## A worked search: band gap across crystals that contain aluminium

The task is to find a crystal with a band gap of 1.4 eV among 16 crystals that contain aluminium. A result within 0.3 eV counts. We run r2SCAN+D3(BJ) in VASP, one candidate at a time. From earlier calculations, we have the following values of formation energy.

```
candidate,formation energy (eV/atom)
AlBAsN (P-6m2),-0.31
Al8Se7S (Pm),-0.84
Al2SeS (Cm),-0.87
Al2O3 (R-3c),-3.42
AlAuF4 (Cmmm),-2.59
AlIn2B3N6 (P3m1),-0.06
Al2CdSnO6 (P-3m1),-2.30
AlAu (R-3m),-0.28
AlPbTe3 (P-31m),-0.19
AlB5N6 (P-6m2),-0.90
AlB7N8 (Cm),-1.26
Al4B4SbN7 (Pmm2),-0.48
Al2AsN (P3m1),-0.48
AlB3SbN3 (Pmm2),-0.06
MgAl2O4 (spinel),-3.36
Al6Se5S (Cm),-0.85
```

Among crystals that contain aluminium, a higher formation energy mostly goes with a smaller band gap. This guides our choice.

First up: AlB3SbN3. We get a band gap of 0.0 eV. Since the value is too low, a crystal with a lower formation energy is chosen next. This is Al8Se7S, with −0.84 eV/atom, and it gives 1.5 eV. This is close enough. Al8Se7S, with 1.5 eV, meets the target. We needed two runs.